Target: density of Ga2Ge2S5 (P-3m1) equal to 4.45 g/cm³ ± 0.01 g/cm³, varying the biaxial strain in the (0001) plane. Method: rev-vdW-DF2, run in VASP. Calculations are available only at the following settings: -3.6, -2.4, -1.2 and 0 %.

The search begins at −1.2 %, where the value obtained is 4.32 g/cm³. Present result: too low. Relevant relation: stretching a crystal usually lowers its density. Next setting: −3.6 %. Result at −3.6 %: 4.45 g/cm³. With this result the target of 4.45 g/cm³ is reached within the tolerance, and the search stops.